Finding a target bulk modulus among crystals of space group C2/m

This page records a search among 13 crystals of space group C2/m for a bulk modulus of 59 GPa, within 9 GPa. Each candidate is calculated in turn with PET-OMAD-S in UPET 0.3.1.

Values of formation energy, known for each candidate from previous calculations, are summarised in the following table.

| candidate | formation energy (eV/atom) |
|---|---|
| Hf5Nb2N7 | -1.729 |
| SiGeSn2 | 0.099 |
| Ba3SrLi4P4 | -0.941 |
| AlGaSbAs | 0.006 |
| Hf3Ti2MoN6 | -1.664 |
| TaW3Si8 | -0.453 |
| TiTa2W2C5 | -0.450 |
| Cd3SnTe2Se2 | -0.366 |
| LaSc4InN6 | -1.449 |
| Ti5Se2S2 | -1.290 |
| Sc2AlGaN4 | -1.389 |
| Y9ScIn2N12 | -1.549 |
| Zr2Hf5N7 | -1.956 |

The candidates were chosen with the help of a trend seen in earlier results for crystals of space group C2/m: where the formation energy is higher, the bulk modulus is mostly lower.

1. The search is started with AlGaSbAs. Its bulk modulus is found to be 69 GPa.
2. Too high a value is found, so the search moves to a higher formation energy. For SiGeSn2, with 0.099 eV/atom, 53 GPa is obtained.

With this, the sought crystal is found, and no further candidates were calculated.